### A target ionisation energy among films that contain phosphorus

Using VASP 6.6.1 at the PBEsol level, we looked for a crystal among 14 films that contain phosphorus whose ionisation energy is 4.962 eV, within 0.030 eV, one calculation at a time.

Previous calculations provide the mean nearest-neighbour distance for every candidate, listed below.

| candidate | crystal structure | film | mean nearest-neighbour distance (Å) |
|---|---|---|---|
| AlIn2AsP2(010) | Cm | 10.3 Å | 2.4313 |
| GaIn4P5(100) | Imm2 | 4.1 Å | 2.4116 |
| Ga2InP3(010) | Imm2 | 5.9 Å | 2.3731 |
| Al2GaInSb2P2(010) | Cm | 8.3 Å | 2.4487 |
| Al2SbP(110) | – | 9 Å, P at the surface | 2.4492 |
| Al4InSb4P(100) | I-4 | 19.2 Å | 2.5633 |
| Ga2In3As2P3(010) | Imm2 | 4.1 Å | 2.4190 |
| Ga3InAs2P2(010) | Cm | 10.0 Å | 2.3871 |
| Al2GaInP4(11-20) | P3m1 | 9.8 Å | 2.3598 |
| SrIn2P2(11-20) | P6_3/mmc | 8.2 Å | 2.5963 |
| Al3In2AsP4(11-20) | R3m | 8.0 Å | 2.3878 |
| In3SbAsP(010) | Cm | 4.4 Å | 2.5655 |
| In2SbP(11-20) | P3m1 | 8.7 Å | 2.5941 |
| GaInP2(110) | I-42d | 4.0 Å | 2.3435 |

Going by earlier results for films that contain phosphorus, candidates with a larger mean nearest-neighbour distance should mostly have a lower ionisation energy, so the choice is made on that basis.

We began with GaInP2(110), which gives 5.505 eV. The value is too high, so the next candidate, Al2SbP(110), has a larger mean nearest-neighbour distance (2.4492 Å). It yields 5.098 eV. Too high. A larger mean nearest-neighbour distance should help, so Al4InSb4P(100) (2.5633 Å) comes next, giving 4.996 eV. Above the target, hence a larger mean nearest-neighbour distance: In3SbAsP(010), with 2.5655 Å, gives 5.082 eV. For In3SbAsP(010) the value went the wrong way despite the rule of thumb, which shows that the mean nearest-neighbour distance does not decide everything. We carried on. Since the value is too high, I move to In2SbP(11-20), whose mean nearest-neighbour distance is larger at 2.5941 Å. The result is 4.969 eV. This crystal matches the target of 4.962 eV, and the search stops.